We are looking among 15 crystals of three elements for one with a minimum direct gap of 4.21 eV, give or take 0.06 eV. Each candidate is calculated separately with rVV10 in VASP.

Earlier calculations provide the volume per atom for every candidate, listed in the following table.

| candidate | structure | volume per atom (Å³) |
|---|---|---|
| BeSnS2 | P-6m2 | 24.665 |
| Al2SbAs | R3m | 27.274 |
| HfSeS | Cm | 24.339 |
| Ge7SnTe8 | Cm | 30.038 |
| GeSnO2 | P4mm | 16.796 |
| Sc2GeTe4 | R-3m | 30.258 |
| WMo3Te8 | P-6m2 | 26.736 |
| Ge2SeS | Pmn2_1 | 23.563 |
| MgH2O2 | P-3m1 | 8.109 |
| InBiSe3 | R3m | 28.352 |
| HfGeN2 | R-3m | 13.230 |
| PaBr3O | C2/m | 29.172 |
| WMoTe4 | P-6m2 | 26.764 |
| ZrSn3Se8 | P-3m1 | 26.957 |
| InSbSe3 | R3m | 27.492 |

We can use what is known for crystals of three elements. In earlier results, those with a larger volume per atom mostly had a smaller minimum direct gap, so that is how we pick.

The first candidate is BeSnS2, and its minimum direct gap comes out as 1.27 eV. That is too low, so the next pick has a smaller volume per atom: MgH2O2, at 8.109 Å³. It gives 4.20 eV. MgH2O2 gives 4.20 eV, close enough to 4.21 eV, and we stop after two runs.